We looked for a crystal with an ionisation energy of 5.75 eV, within 0.05 eV, among 11 films that contain lead. Each candidate was calculated in turn with PBE in VASP. Previous calculations supplied the mean nearest-neighbour distance of all candidates, which are set out in the following table.

| candidate | crystal structure | film | mean nearest-neighbour distance (Å) |
|---|---|---|---|
| Pb2TeS(11-20) | R-3m | 8.9 Å | 2.842 |
| Si2Pb(11-20) | P3m1 | 4.2 Å | 2.495 |
| CdPb3S4(11-20) | R-3m | 6.2 Å | 2.639 |
| CdPbSeS(10-10) | P6_3mc | 7.1 Å | 2.665 |
| PbCO3(001) | Pnma | 4.3 Å | 1.526 |
| Pb2SeS(11-20) | R-3m | 8.6 Å | 2.792 |
| Pb3TeSe2(010) | C2/m | 20.2 Å | 3.030 |
| WPbO4(001) | I4_1/a | 12.2 Å | 1.931 |
| Pb6SeS5(010) | C2/m | 12.8 Å | 2.788 |
| MgPbSeS(11-20) | R3m | 8.1 Å | 2.556 |
| Pb3Te2Se(10-10) | P-3m1 | 11.8 Å | 3.043 |

Earlier results for films that contain lead had shown that those with a larger mean nearest-neighbour distance mostly had a lower ionisation energy, and this guided the choice.

The first crystal calculated was Pb6SeS5(010). Its ionisation energy came out at 4.59 eV.

Since the result was too low, the search moved to Si2Pb(11-20), a crystal with a smaller mean nearest-neighbour distance of 2.495 Å. Its value was 4.89 eV.

A linear estimate from the last two results placed the target near a mean nearest-neighbour distance of 1.655 Å. The closest remaining candidate was PbCO3(001), with 1.526 Å, which gave 5.78 eV.

This crystal was therefore the one sought, and the search ended after three runs.